In this exercise, the thickness of a film with (001) faces is varied until the density of states near the Fermi level of TiSi2 (Cmcm) equals 0.45 states/eV per atom within 0.02 states/eV per atom. The values are calculated with LDA using Quantum ESPRESSO 7.5. The admissible settings for a run are 3.5, 5.3, 7.1 and 8.8 Å. No other values can be treated.

We begin at 5.3 Å, which yields 0.51 states/eV per atom.

The value exceeds the target, but one run does not tell us which way to proceed. We therefore try 8.8 Å, which gives 0.34 states/eV per atom.

Between 5.3 Å and 8.8 Å the target must be crossed. Accordingly we calculate at 7.1 Å and find 0.45 states/eV per atom.

The result therefore meets the target within the tolerance. In total, three runs were needed.